A minimum direct gap of 1.7 eV, with a tolerance of 0.1 eV, is to be found among 12 crystals of 5 elements. Each candidate is calculated separately with PBEsol in VASP.

For each candidate, formation energy is already known from earlier calculations and is listed here:

```
candidate,structure,formation energy (eV/atom)
CaLuScTe2Se2,P2/m,-1.58
MgCdWGeO6,R3,-1.88
Si3GeAs4SeO,P1,-0.31
NaLaHfSnO6,I-4,-2.79
Ba4Y2ScAlSe10,Cm,-1.84
Sc2GaInSiO8,Cm,-2.58
Al5Ga2InAs6P2,Pm,-0.39
Ag2HgSiTe3S,Cm,-0.13
Lu4ScAl2GaO12,R3,-3.29
SrZrTiSnO6,F-43m,-2.85
NaLaTaAlO6,F-43m,-3.05
LuY3Si6N8O6,Cm,-2.21
```

Previous results on crystals of 5 elements were used as a guide. For these, a higher formation energy has mostly been accompanied by a smaller minimum direct gap.

Starting with NaLaTaAlO6, a value of 3.3 eV is found.

The value is too high. A candidate with a higher formation energy, Ba4Y2ScAlSe10 at -1.84 eV/atom, was calculated next and yields 1.5 eV.

Taking the last two results as a straight line, the target corresponds to a formation energy of roughly -1.97 eV/atom. MgCdWGeO6 (-1.88 eV/atom) is the nearest remaining candidate, and 1.7 eV is obtained for it.

With the target of 1.7 eV matched within tolerance, the search ends at this crystal after three runs.